Crystals of two elements: search by electronic permittivity

This page follows a search among 13 crystals of two elements for an electronic permittivity of 5.0, within 0.1. Each candidate gets its own PBE calculation in VASP. Previous calculations supply the minimum direct gap for all candidates. We list them here.

```
candidate             minimum direct gap (eV)
BaI2 (fluorite)                          3.60
Si9Ge (I-4)                              1.26
HfO2 (P2_1/c)                            4.07
CsI (CsCl type)                          3.77
Li2Te (antifluorite)                     3.15
BaO (rock salt)                          2.10
MgO (P6_3/mmc)                           3.28
CsCl (rock salt)                         4.84
SiO2 (C2)                                5.64
Cs2Te (antifluorite)                     2.22
TlCl (rock salt)                         2.56
SrC2 (I4/mmm)                            2.47
AgI (zinc blende)                        1.34
```

Earlier results for crystals of two elements show that those with a larger minimum direct gap mostly have a lower electronic permittivity. We use this to guide the choice.

Our first calculation, for HfO2, yields 4.8. The value falls short, and CsI (minimum direct gap 3.77 eV, which is smaller) comes next, giving 3.2. The result for CsI runs against the rule of thumb, so other factors besides the minimum direct gap play a part. We need a higher result, so we take Li2Te, with a smaller minimum direct gap of 3.15 eV. The calculation gives 5.0. So this crystal is the one we look for, found after three runs.